### Search for a target formation energy among crystals that contain cobalt

This section searches 14 crystals that contain cobalt for a crystal with a formation energy of −1.355 eV/atom, allowing a deviation of 0.050 eV/atom. Calculations with PBEsol in GPAW 26.7.0 are carried out for one candidate after another.

The following table summarizes the mean nearest-neighbour distance of the candidates, as obtained in earlier calculations.

```
candidate,structure,mean nearest-neighbour distance (Å)
NbCoRuMo,Pmmm,2.6708
Ta2Co9Mo,R3m,2.4569
CoRu3Si2Ge2,Pm,2.4080
CaCo2O6,P-31m,1.8844
TaCoRhRu,Pmmm,2.6582
TiCdCo6C2,P4/mmm,2.0182
ZrCo6Ge5Sn,P-6m2,2.4508
Co2NiPtSi8,C2/m,2.3104
NaCoO2,R-3m,2.0280
Al4Co,I4/m,2.6445
CoNiPd2,Cm,2.5270
Co2Ni2SiGe,Pm,2.3098
CaCo2As2,I4/mmm,2.4656
Ti3Co3SiGe2,P-6,2.3999
```

Earlier results for crystals that contain cobalt show that those with a larger mean nearest-neighbour distance mostly have a higher formation energy. This guides the choice of candidates.

Starting with Al4Co, the search obtains a formation energy of −0.166 eV/atom. Since the result is above the target, a crystal with a smaller mean nearest-neighbour distance is chosen next. This is NaCoO2, whose mean nearest-neighbour distance is 2.0280 Å, and its result is −1.354 eV/atom. Since this result is within the tolerance of the target value, the search among the candidates is complete.